The question is which of 10 films that contain oxygen has a minimum direct gap of 3.106 eV, to within 0.100 eV. Candidates are calculated one after the other with r2SCAN in the unnamed plane-wave code. Earlier calculations give the mean nearest-neighbour distance of each candidate. The values are listed below.

```
candidate         crystal structure                    film  mean nearest-neighbour distance (Å)
SrHfO3(100)                    Pnma                   5.8 Å                               2.0753
SnPb3O6(11-20)                  R-3                  11.9 Å                               2.1128
GaInO3(100)                    C2/m                   6.4 Å                               1.9084
TiO2(001)                      Pnma                  13.5 Å                               1.8323
KClO3(010)                   P2_1/m                   8.4 Å                               1.7324
ScTaO4(010)                    P2/c                   5.7 Å                               1.9132
BaSrCa2Sb2O(100)               I4mm                   4.8 Å                               2.7118
MgTiO3(0001)                    R-3                  18.5 Å                               1.8936
ZrTiO4(100)                       –  10 Å, O at the surface                               1.9285
ZrTi3O8(100)                   Cmmm                   9.7 Å                               1.8965
```

In films that contain oxygen, the minimum direct gap and the mean nearest-neighbour distance have mostly varied in opposite directions in earlier results. The search relies on this tendency when choosing candidates. The calculation begins with GaInO3(100) and yields 2.648 eV. Too low a value calls for a smaller mean nearest-neighbour distance. The candidate TiO2(001), with 1.8323 Å, is calculated next and gives 3.170 eV. This crystal meets the target of 3.106 eV within the tolerance. Two runs were needed in total.